Finding a wanted volume per atom among crystals of space group P1 that contain nitrogen

I used PET-OMat-S in UPET to find which of 9 crystals of space group P1 that contain nitrogen reaches a volume per atom of 12.61 Å³. The tolerance was 0.07 Å³, and each run covered one candidate.

Below is the mean atomic mass of each candidate, known before the search.

```
candidate     mean atomic mass (u)
Ta3Nb3P2N4                   78.30
YSc2GaN4                     38.07
In5AsP3N                     75.60
HfZn4Si2GeN8                 42.55
YSc2InN4                     43.71
Mg4Si3GeN8                   22.89
Si9Ge3N16                    24.81
Mg4ZrSi2SnN8                 29.71
YSc2AlN4                     32.73
```

Among crystals of space group P1 that contain nitrogen, a higher mean atomic mass mostly goes with a larger volume per atom. That is what earlier results show. It guided my choice here.

1. Ta3Nb3P2N4 came first. Its volume per atom is 12.84 Å³.
2. The result is above the target. I moved to a crystal with a lower mean atomic mass, In5AsP3N with 75.60 u. It comes out at 24.57 Å³.
3. In5AsP3N took the result further from the target. That shows the mean atomic mass is only a rough guide. Since the value is too high, the next candidate is Mg4Si3GeN8, whose mean atomic mass is lower (22.89 u). Result: 11.15 Å³.
4. The linear estimate from the last two results points to a mean atomic mass near 28.62 u. The closest remaining candidate is Mg4ZrSi2SnN8, with 29.71 u. Its result is 12.56 Å³.

So this is the crystal that meets 12.61 Å³.